In this protocol the pressure is varied until the lattice parameter c of Sr2HfTiO6 (P4/mmm), calculated with PBE in Quantum ESPRESSO, matches 7.9099 Å within 0.0100 Å. Within the present set of calculations, the setting can take only the values 0, 5, 10 and 15 GPa, and values in between are not accessible.

The search opens with a run at 0 GPa, which gives 8.0553 Å.

As the current result is too high and pressure usually shortens the lattice parameters, the search continues on the side this indicates, with 10 GPa. That run gives 7.9117 Å. This lies within the tolerance around the target of 7.9099 Å, so the search ends here after two runs.